At which share of Ge replaced by Si does the density of Ge3Sn (P3m1) come to 4.3 g/cm³, within 0.1 g/cm³? The question was answered with PET-OMat-S calculations carried out in UPET 0.3.1. Runs are available at 0, 33.3, 55.6, 88.9 and 100 % and at no other settings, which means the setting in question can only be one of these.

A first calculation at 0 % yields 5.2 g/cm³. With the first run placed at an extreme setting and its result too high, the remaining choices all lay on one side of it. The search therefore continued with 33.3 %, and the result there was 4.7 g/cm³. Drawing a straight line through the two most recent points puts the target at roughly 60 %, and the run at 55.6 %, the nearest available setting, yields 4.3 g/cm³. That is close enough to 4.3 g/cm³ to fall within the tolerance, and no further runs were needed.